Finding a crystal with a chosen elastic constant C44 among crystals that contain silver

Using VASP with PBE, we calculate the elastic constant C44 of one candidate at a time until one of the 10 crystals that contain silver comes within 2.00 GPa of 42.36 GPa.

The following table gives the formation energy for each candidate, as obtained in earlier calculations.

```
candidate           formation energy (eV/atom)
ScAg (CsCl type)                       -0.2815
GaAg2Pt (F-43m)                        -0.1453
Ba2InAgO4 (P4/mmm)                     -1.8463
MnAg2Sn (Heusler)                       0.1573
InCuAgPd (P3m1)                        -0.0035
AlCoAgRu (F-43m)                        0.1426
AgSn3 (P-6m2)                           0.0614
Zn2CuAg (P4/mmm)                       -0.0617
NaAgCl2 (P4/mmm)                       -1.1438
AgCl (rock salt)                       -0.4437
```

Earlier results for crystals that contain silver show that those with a higher formation energy mostly have a higher elastic constant C44. We use this to guide the choice.

We start with Zn2CuAg. Its elastic constant C44 is 64.37 GPa.

To bring the result down, we pick a crystal with a lower formation energy, namely ScAg at -0.2815 eV/atom. The calculation gives 43.14 GPa.

This result agrees with 42.36 GPa within the tolerance, and the search ends with this crystal after two runs.